The goal is to find the strain along [1-100] under uniaxial stress at which the volume per atom of ZnHg3Se2S2 (P3m1) comes to 25.17 Å³, give or take 0.01 Å³. The tool for this is Stillinger-Weber, run in LAMMPS 22 Jul 2025. The calculations could be run only at -0.5, 0, +0.5 and +1 %.

We start at 0 %. The result is 25.13 Å³. A known effect guides the next step: stretching a crystal usually gives it more volume. The value so far is too low. So the search moves to +0.5 %. That run gives 25.17 Å³. That counts as a match for 25.17 Å³. The search stops after two runs.